Screening crystals of four elements by transverse speed of sound

Of 12 crystals of four elements, one is sought whose transverse speed of sound is 3.04 km/s, within 0.07 km/s. Runs use r2SCAN in VASP 6.6.1, one candidate after another. Values of volume per atom for the candidates come from earlier calculations and are given below.

```
candidate   structure  volume per atom (Å³)
ZrTiPb2O6      P4/mmm                 13.37
Sc2AlInN4       P-4m2                 13.68
KSn2AsBr2       P-6m2                 31.18
Sr2CaAsBr3     P4/mmm                 33.39
Ga4Si2SeS         I-4                 22.28
Ti2SiGeO8       I-4m2                 10.11
In4SbP2N         Pmm2                 24.66
Sr2FeRuO6       Fm-3m                 12.17
Mg2AlCuS4       I-42m                 20.40
Ba2NbAlO6       Fm-3m                 12.67
In2CdSiAs4      I-42m                 26.19
LaNbSi2O8       I-4m2                 11.86
```

Earlier results suggest a rule for crystals of four elements. Those with a larger volume per atom mostly show a lower transverse speed of sound, and the next candidate is picked accordingly.

In2CdSiAs4 is calculated first and gives 2.44 km/s. Since the value is too low, Mg2AlCuS4 is chosen for its smaller volume per atom of 20.40 Å³. Its result is 3.14 km/s. A straight line through the two latest results meets the target at a volume per atom of about 21.23 Å³. Ga4Si2SeS (22.28 Å³) is the nearest still untried, and it gives 3.08 km/s. The answer is Ga4Si2SeS, at 3.08 km/s. Three runs were needed.